# Share of O replaced by P and the lattice parameter b of TaNbAl2O8 (Cm)

For TaNbAl2O8 (Cm), the question was at which share of O replaced by P its lattice parameter b would equal 3.7688 Å, within 0.0010 Å. It was answered with r2SCAN calculations run in VASP 6.6.1. The settings open to the runs were limited to 0, 4.17, 6.25 and 12.5 %.

A first run was made at 12.5 %, giving 3.7480 Å. Starting from an extreme setting gave a value that was too low. With every remaining setting on one side, 6.25 % was tried next, and the result was 3.7594 Å.

A linear estimate from the last two runs put the target at about 1.1 %, so the next run was at 0 %, the closest setting available. It gave 3.7727 Å. With the target between the values at 0 % and 6.25 %, the next setting was 4.17 %, which gave 3.7660 Å. Between the adjacent settings 0 % and 4.17 %, the result passed through 3.7688 Å without either value landing within the tolerance. The recorded best was 4.17 %, with 3.7660 Å. On a straight line between the two results, the target would be reached at about 2.4 %.